Finding the pressure at which Li (bcc) attains a chosen lattice parameter a

I sought the pressure at which the lattice parameter a of Li (bcc) reaches 3.31 Å within 0.01 Å, using PBEsol calculations in VASP. Calculations can be carried out only at the following settings: 0, 1, 2 and 3 GPa.

I began at 0 GPa and obtained 3.43 Å. The value obtained so far was too high. Since pressure usually shortens the lattice parameters, I chose 1 GPa as the next setting, which gave 3.35 Å.

The result approached the target but did not reach it. Going on to 3 GPa gave 3.24 Å. A linear estimate from the last two runs places the target near 1.7 GPa. I therefore ran at 2 GPa, the closest setting available, and obtained 3.29 Å. Neither 1 GPa nor 2 GPa brought the result within the tolerance, although these adjacent settings bracket the target of 3.31 Å. The best of the two is 2 GPa, at 3.29 Å. By linear interpolation, the target would be met at approximately 1.7 GPa.